Which of 11 films with (11-20) faces has a surface energy of 2.24 J/m², within 0.07 J/m²? To answer this, candidates are calculated one after another with PET-OMAD-S+D3(BJ) in UPET.

Values of mean nearest-neighbour distance from earlier calculations are collected for all candidates in the following table.

| candidate | crystal structure | film | mean nearest-neighbour distance (Å) |
|---|---|---|---|
| AlBN2(11-20) | P3m1 | 5.7 Å | 1.543 |
| Al4InP5(11-20) | R3m | 7.8 Å | 2.344 |
| MgTe(11-20) | wurtzite | 13.8 Å | 2.730 |
| ZnS(11-20) | wurtzite | 3.8 Å | 2.240 |
| HfSiC2(11-20) | P3m1 | 5.0 Å | 1.935 |
| AlGeP(11-20) | P3m1 | 5.9 Å | 2.359 |
| AlGa4Sb5(11-20) | R3m | 6.5 Å | 2.624 |
| Hg5Te2Se2S(11-20) | R3m | 4.4 Å | 2.588 |
| NaNbSe2(11-20) | P6_3/mmc | 5.3 Å | 2.618 |
| GaInN2(11-20) | R-3m | 7.9 Å | 2.085 |
| MgGeSe3(11-20) | R3c | 6.6 Å | 2.387 |

Earlier results for films with (11-20) faces show that those with a larger mean nearest-neighbour distance mostly have a lower surface energy. This was used to guide the choice of the next candidate.

1. Starting with AlGa4Sb5(11-20), the calculated surface energy is 0.80 J/m².
2. Since the value is too low, the next candidate is HfSiC2(11-20), with a smaller mean nearest-neighbour distance of 1.935 Å. Its result is 2.21 J/m².

The result matches the target of 2.24 J/m² within the tolerance, so this crystal is the one sought.